Among 12 elemental crystals, the task is to find one with an elastic constant C44 of 595.9 GPa, within 6.0 GPa. Candidates were run with LDA in Quantum ESPRESSO, one by one. Earlier calculations give the following values of mean nearest-neighbour distance for the candidates.

<table>
<tr><th>candidate</th><th>structure</th><th>mean nearest-neighbour distance (Å)</th></tr>
<tr><td>Ge</td><td>diamond</td><td>2.433</td></tr>
<tr><td>Si</td><td>diamond</td><td>2.339</td></tr>
<tr><td>C</td><td>diamond</td><td>1.529</td></tr>
<tr><td>Cr</td><td>bcc</td><td>2.416</td></tr>
<tr><td>Te</td><td>P3_121</td><td>2.924</td></tr>
<tr><td>Ti</td><td>bcc</td><td>2.742</td></tr>
<tr><td>Pb</td><td>fcc</td><td>3.445</td></tr>
<tr><td>Mg</td><td>hcp</td><td>3.123</td></tr>
<tr><td>Tl</td><td>bcc</td><td>3.280</td></tr>
<tr><td>Ni</td><td>fcc</td><td>2.422</td></tr>
<tr><td>Co</td><td>hcp</td><td>2.409</td></tr>
<tr><td>V</td><td>bcc</td><td>2.535</td></tr>
</table>

Among elemental crystals, a larger mean nearest-neighbour distance has mostly gone with a lower elastic constant C44 in earlier results, and the search uses this.

1. The search begins with Ti, which gives 33.8 GPa.
2. Below the target, so the search turns to a smaller mean nearest-neighbour distance. For C, with a mean nearest-neighbour distance of 1.529 Å, the result is 593.0 GPa.

That matches the target of 595.9 GPa, and the search ends with this crystal.